At which biaxial strain in the (001) plane does the density of AlGaB2N4 (Cm) reach 4.23 g/cm³, within 0.02 g/cm³? Calculations with PBEsol in VASP 6.6.1 can answer this. Runs were possible at a fixed set of settings only. These were -2.4, -1.2, 0, +1.2 and +2.4 %.

The search begins at 0 %, with a result of 4.38 g/cm³.

The search tries +2.4 % next and gets 4.23 g/cm³. The reason for this choice is simple. The value was too high, and stretching a crystal usually lowers its density. This is close enough to the target of 4.23 g/cm³. The search stops after two runs.